Setting the share of Pt replaced by Pd to match a wanted volume per atom for TiPtGe (half-Heusler)

This search looks for the share of Pt replaced by Pd that brings the volume per atom of TiPtGe (half-Heusler) to 17.336 Å³ within 0.010 Å³, using the unnamed plane-wave code with r2SCAN. The set of settings that can be run is fixed to 0, 25, 50, 75 and 100 %.

Our first setting is 0 %, which gives 17.529 Å³. With the first run at the end of the range already too high, every remaining candidate lies on one side. The workflow picks 25 % and obtains 17.467 Å³. Going by a straight line through the two latest results, the target should be at roughly 78 %. So we take 75 %, the nearest available, and obtain 17.335 Å³. That is close enough to 17.336 Å³, and the search ends after three runs.

Every run so far appears in the table below, in the order in which it was made.

```
share replaced (%)  volume per atom (Å³)
0                                 17.529
25                                17.467
75                                17.335
```